We ask which of 12 crystals that contain indium has a band gap of 0.30 eV, within 0.06 eV. We compute the band gap for one candidate at a time with PW91 in GPAW 26.7.0. The geometries come from an earlier relaxation with PBEsol.

The following table gives the known mean atomic mass for all candidates.

```
candidate       structure  mean atomic mass (u)
In2Au2SnSb           Pmm2                   144
Al3GaIn2P6             Cm                    47
Al2In2SbP3           Amm2                    62
InAlSb2            Pmn2_1                    96
AlIn2Sb2P              Cm                    89
GaInAsP                Pm                    73
ScInCu2O4            P312                    44
Al2Ga3InSb6          P31m                    92
Sc5InN6              C2/m                    35
Al2InBSb2P2          Pmm2                    61
Zn3Al2GaIn3O12         Cm                    41
InAlN2               P3m1                    42
```

In earlier results for crystals that contain indium, a higher mean atomic mass usually accompanies a smaller band gap. Candidates are chosen with this in mind.

We start with Al2Ga3InSb6, which gives 0.00 eV. The result is too low. We therefore pick a crystal with a lower mean atomic mass: GaInAsP, at 73 u. It gives 0.31 eV. This lies within the tolerance, so this crystal is the one looked for.